Using B3LYP calculations in the unnamed code, one crystal at a time, we look among 11 point defects in crystals that contain oxygen for a change in volume per atom of 1.141 %, within 0.200 %. For each candidate, the distance to the site's neighbours has been calculated before, and we gather these values in the table below.

```
candidate,crystal structure,defect,mean distance to neighbours (Å)
GaInO3,P6_3/mmc,12.5% Al,1.8906
Sr2GeO4,Ama2,"Ba-doped, cell of 28 atoms",2.5746
SrSc2O4,Cmcm,"Lu-doped, cell of 42 atoms",2.2408
Al4Bi2O9,Pbam,"S-doped, cell of 30 atoms",2.3160
MgGeO3,R-3,"Na-doped, cell of 40 atoms",2.2487
Ca3SnO,Pm-3m,"Ge-doped, cell of 40 atoms",3.3946
SrTiO3,I4/mcm,"Se-doped, cell of 40 atoms",2.3690
Ca3SiO,Imma,12.5% S,2.6219
SnO2,Pa-3,"Mn-doped, cell of 48 atoms",1.9665
In2Ge2O7,Fd-3m,"Si-doped, cell of 44 atoms",1.8071
TiO2,Pnma,"W-doped, cell of 24 atoms",2.0159
```

The search is guided by a trend seen in earlier results for point defects in crystals that contain oxygen. In these, the ones with a larger distance to the site's neighbours mostly have a larger change in volume per atom as well.

We start with Si-doped In2Ge2O7, for which the calculation gives -1.201 %. That falls short, so we pick a candidate with a larger distance to the site's neighbours, namely Lu-doped SrSc2O4 (2.2408 Å), which yields 1.136 %. The result meets the condition, so this is the crystal sought, found after two runs.